A crystal with the wanted electron affinity among films that contain sulfur

Target: an electron affinity of 4.62 eV, within 0.10 eV, for one of 14 films that contain sulfur. Calculations are done one at a time with r2SCAN in GPAW 26.7.0. The table below gives the band gap of the candidates as found in earlier calculations.

```
candidate       crystal structure    film  band gap (eV)
CdHgS2(100)                Pca2_1   3.6 Å            1.7
CuAgS(010)                   Cmcm  10.1 Å            0.6
BaMoS4(001)                I4_1/a  12.2 Å            1.4
RbYS2(11-20)                 R-3m   8.2 Å            2.9
Rb2S(111)            antifluorite   9.0 Å            2.2
Na3SbS4(001)                I-43m   7.1 Å            2.7
MgS(10-10)               wurtzite  13.9 Å            3.8
KInS2(11-20)                 R-3m   7.8 Å            2.9
Cd3Se2S(010)               Cmc2_1  11.0 Å            1.6
NaLuS2(11-20)                R-3m   3.9 Å            3.5
Li2GePbS4(100)              I-42m  16.2 Å            2.2
CdBiS2Br(100)                C2/m  19.9 Å            1.1
Mg3Se2S(10-10)              P-3m1  13.1 Å            1.3
Cu2GeTeS2(100)               Imm2   7.8 Å            0.5
```

Guide for the choice: in earlier results for films that contain sulfur, a larger band gap mostly comes with a smaller electron affinity.

For NaLuS2(11-20), taken first, the electron affinity is 2.45 eV.

To bring the value up, Cd3Se2S(010) is chosen (band gap 1.6 eV, smaller). Result: 4.39 eV.

On a linear estimate, the required band gap is about 1.4 eV. The nearest remaining crystal, BaMoS4(001) with 1.4 eV, gives 4.61 eV.

This is the crystal that was looked for, so the search stops here.